To find out which share of P replaced by As gives Cs4Sb3P3 (Cm) a density of 3.88 g/cm³, within 0.02 g/cm³, we carry out a series of PET-OMat-S calculations in UPET 0.3.1. Calculations are available only at the following settings: 0, 33.3, 66.7 and 100 %.

The search opens with a run at 100 %, which gives 3.98 g/cm³. Starting at the limit of the range, the first run gave too high a value. The remaining settings all lie on one side of it. Of these, 33.3 % comes next. Its run gives 3.74 g/cm³. A straight line through the last two runs reaches the target at about 72 %. The nearest available setting is 66.7 %, which gives 3.87 g/cm³. This is within the tolerance, so the search ends here after three runs.